# Finding a crystal with a wanted transverse speed of sound among crystals that contain germanium

This search goes through 8 crystals that contain germanium to find one with a transverse speed of sound of 2.27 km/s, within 0.05 km/s. The transverse speed of sound is calculated with PET-MAD-S 1.6 in UPET, one candidate at a time.

Since the mean nearest-neighbour distance of each candidate was calculated earlier, we can list it right away:

```
candidate              mean nearest-neighbour distance (Å)
ZrHfGeN (R3m)                                       2.3926
TiNbGe4 (F222)                                      2.6282
Th2SiGe (Pmc2_1)                                    2.8493
GeSnTeSe (P4/mmm)                                   2.9959
ZrPtGe (half-Heusler)                               2.6733
Si9Ge2PbC12 (P3m1)                                  1.9111
ZrTaSi2Ge2 (P2)                                     2.6332
MgCu2GeTe4 (I-4)                                    2.6065
```

Since earlier results for crystals that contain germanium show that a larger mean nearest-neighbour distance mostly comes with a lower transverse speed of sound, the mean nearest-neighbour distance gives us a hint about where to look.

First on the list is GeSnTeSe, which gives a transverse speed of sound of 2.17 km/s.

This is too low, so a crystal with a smaller mean nearest-neighbour distance is taken next: Th2SiGe, with 2.8493 Å. It gives 2.18 km/s.

Because the result is too low, we choose ZrPtGe, whose mean nearest-neighbour distance of 2.6733 Å is smaller. Its result is 2.28 km/s.

This crystal matches the target, which ends the search after three runs.